Among 12 crystals of space group R-3m that contain cobalt, we are looking for a maximum atomic spin moment of 1.0 μB, within 0.1 μB, calculating one candidate after another with PBE in SIESTA 5.4.2.

Earlier calculations already give the volume per atom of each candidate, listed below.

| candidate | volume per atom (Å³) |
|---|---|
| CoCu3 | 11.7 |
| CoPd | 13.4 |
| ZnCoO2 | 9.8 |
| CoAg3 | 16.4 |
| CoRu | 12.4 |
| CoIr | 12.9 |
| CoMo3 | 14.7 |
| InCo | 16.2 |
| Co2SO | 11.3 |
| FeCo | 11.4 |
| In2Co3 | 15.4 |
| CoPt | 13.6 |

Previous calculations on crystals of space group R-3m that contain cobalt show a pattern: where the volume per atom is larger, the maximum atomic spin moment is mostly smaller. This steers our choice.

Our first calculation, for CoPd, gives 1.9 μB. That is too high, so we moved to a crystal with a larger volume per atom: InCo, at 16.2 Å³. It gives 1.0 μB. With that, we have found the crystal we wanted, and no further candidates need checking.